For Si3GeC6 (Cm), we vary the biaxial strain in the (010) plane until the volume per atom matches 9.709 Å³ within 0.030 Å³. All runs use PBE in GPAW 26.7.0. The available settings are limited to -2.4, -1.2, 0, +1.2 and +2.4 %.

The first run, at 0 %, gives 9.911 Å³. We know that stretching a crystal usually gives it more volume. As the present value is too high, the search continues with -1.2 % and obtains 9.812 Å³.

The last two runs define a straight line that meets the target at about -2.4 %. We therefore calculate at -2.4 %, the nearest option, which gives 9.729 Å³. This value is within the tolerance, which ends the search.

We summarize all of these runs in the table below, listed in the order in which they ran.

| strain (%) | volume per atom (Å³) |
|---|---|
| 0 | 9.911 |
| -1.2 | 9.812 |
| -2.4 | 9.729 |